At which biaxial strain in the (0001) plane does the strain normal to the plane of K3BrCl2 (P-3m1) reach -1.4 %, within 0.5 %? I ran PBE calculations in VASP to find out. The settings we could run are -2, -1, +1 and +2 %. Nothing in between was computed.

Run 1 at -1 % comes out at 2.5 %.

The value so far is too high. Since a crystal that is stretched in a plane usually gets thinner across it, the next run goes to +1 %, which gives -1.7 %.

With -1.7 % at +1 %, the target is met. The search took two runs in all.

Interpolated, the setting for exactly -1.4 % is about +0.86 %.